A crystal with a set maximum zone-centre phonon frequency without LO shift, sought among crystals with the antifluorite structure

Using PET-OMAD-S in UPET 0.3.1, we calculate the maximum zone-centre phonon frequency without LO shift of one candidate after another from 14 crystals with the antifluorite structure until one comes within 9 cm⁻¹ of 124 cm⁻¹.

The mean atomic mass of each candidate is known already. The values are these:

\begin{tabular}{lr}
\hline
candidate & mean atomic mass (u) \\
\hline
Mg2Cd & 54 \\
Zn2Pb & 113 \\
Zn2Si & 53 \\
Mg2Pb & 85 \\
Al2Ru & 52 \\
Cd2Si & 84 \\
Al2Pt & 83 \\
Mg2Ge & 40 \\
Mg2Si & 26 \\
Na2Te & 58 \\
Be2Si & 15 \\
Ga2Pd & 82 \\
Mg2Sn & 56 \\
Ru2P & 78 \\
\hline
\end{tabular}

Since earlier results for crystals with the antifluorite structure show the maximum zone-centre phonon frequency without LO shift mostly to be lower when the mean atomic mass is higher, the candidates are chosen with this in mind.

The first candidate is Mg2Cd, whose maximum zone-centre phonon frequency without LO shift comes out as 189 cm⁻¹.

That is too high, so the next candidate is a crystal with a higher mean atomic mass: Ru2P, whose mean atomic mass is 78 u. It gives 379 cm⁻¹.

This goes against the rule of thumb: Ru2P lies further from the target than before. Mean atomic mass is therefore not all that matters, and we carry on. Since the value exceeds the target, the next candidate should have a higher mean atomic mass. This is Zn2Pb, at 113 u, which yields 119 cm⁻¹.

This is the crystal that was sought, so the search stops after three runs.